Here we search for the pressure that brings the lattice parameter a of Ge2TeSe (P4/mmm) to 4.045 Å, to within 0.002 Å. Each trial is a calculation with PBEsol in GPAW 26.7.0. Only 0, 0.5, 1, 1.5 and 2 GPa are available as settings for the runs, and any answer must be chosen from among them.

To get started, we calculate at 1.5 GPa and obtain 4.023 Å. With a value that is too low, we can use what physics tells us to pick the next setting. In this case pressure usually shortens the lattice parameters, which points toward 0.5 GPa, and that setting gives 4.044 Å. The result lies within the tolerance, which means the search is finished. Reaching 4.045 Å took two runs.